It was to be found which of 14 films that contain silver reaches an ionisation energy of 6.44 eV, within 0.07 eV. For this, the candidates were calculated one at a time with r2SCAN, using the unnamed code. Earlier calculations have already provided the mean nearest-neighbour distance of every candidate. These values are listed here:

| candidate | crystal structure | film | mean nearest-neighbour distance (Å) |
|---|---|---|---|
| InAgSe2(100) | P4/nmm | 3.9 Å | 2.56 |
| BeAg2SnSe4(100) | I-4 | 5.9 Å | 2.37 |
| GaAgBrN(11-20) | R3m | 10.0 Å | 2.10 |
| GaAg2BS4(100) | I-4 | 11.0 Å | 2.12 |
| TaAgS3(110) | Cmcm | 13.0 Å | 2.45 |
| Ag2SnSeS2(100) | Cmc2_1 | 18.3 Å | 2.45 |
| Ga2Ag2TeS3(110) | – | 8 Å, Te at the surface | 2.38 |
| Na3Ag2Cl5(010) | Immm | 8.3 Å | 2.75 |
| TlAgTe(010) | Pnma | 9.7 Å | 2.89 |
| ZnGaAgSe3(010) | Cm | 8.0 Å | 2.41 |
| AlAgSe2(110) | I-42d | 4.3 Å | 2.39 |
| InAg2BS4(100) | I-4 | 8.3 Å | 2.12 |
| Ag2S3(100) | Fdd2 | 6.0 Å | 2.22 |
| Ag2SiSe3(100) | Cmc2_1 | 18.0 Å | 2.38 |

Among films that contain silver, earlier results indicate that the ionisation energy is mostly lower where the mean nearest-neighbour distance is larger. This served as a guide in the search.

The first candidate taken was BeAg2SnSe4(100), and its ionisation energy came out as 5.50 eV. To bring the result up, GaAg2BS4(100) was taken next, as its mean nearest-neighbour distance of 2.12 Å is smaller. It gave 5.89 eV. Too low, so the search moved to a smaller mean nearest-neighbour distance, choosing GaAgBrN(11-20) at 2.10 Å. It gave 6.38 eV. The tolerance is met, so this is the crystal that was being looked for.